Using VASP at the PBEsol level, I search for the biaxial strain in the (0001) plane that brings the density of Al2AsP (R3m) to 3.077 g/cm³, with a tolerance of 0.004 g/cm³. Only the settings -1, -0.5, 0, +0.5 and +1 % could be computed, so the answer has to be chosen from among them.

A first calculation at -1 % results in 3.107 g/cm³. At this point my result was too high. It is known that stretching a crystal usually lowers its density, so the next setting I chose was -0.5 %, and it yielded 3.085 g/cm³. I continue in the same direction to 0 %, as the previous step was too short. It gives 3.064 g/cm³. Neither -0.5 % nor 0 % reaches 3.077 g/cm³ within the tolerance, although these neighbouring settings enclose it. I therefore report -0.5 %, whose result of 3.085 g/cm³ is the closest. From a linear interpolation between the two results, the target would be met at about -0.31 %.

All calculations described above appear in the following table, in the order they were made.

```
strain (%)  density (g/cm³)
-1                    3.107
-0.5                  3.085
0                     3.064
```